## Ge2Sn4Te3Se3 (P2/m): finding the right biaxial strain in the (001) plane for a target density

Goal for Ge2Sn4Te3Se3 (P2/m): find the biaxial strain in the (001) plane at which its density reaches 6.06 g/cm³, within 0.01 g/cm³. We calculate this with PET-MAD-S 1.6 in UPET 0.3.1. The available settings are limited to -1, -0.5, 0, +0.5 and +1 %, and the answer must be sought among these.

At 0 % the first run comes out at 6.12 g/cm³.
The value so far is too high. Since stretching a crystal usually lowers its density, the next run uses +0.5 %, which gives 6.09 g/cm³.
Going by a linear estimate, about +1.00 %. The nearest setting is +1 %, giving 6.06 g/cm³.
That matches 6.06 g/cm³ within the tolerance. Search finished.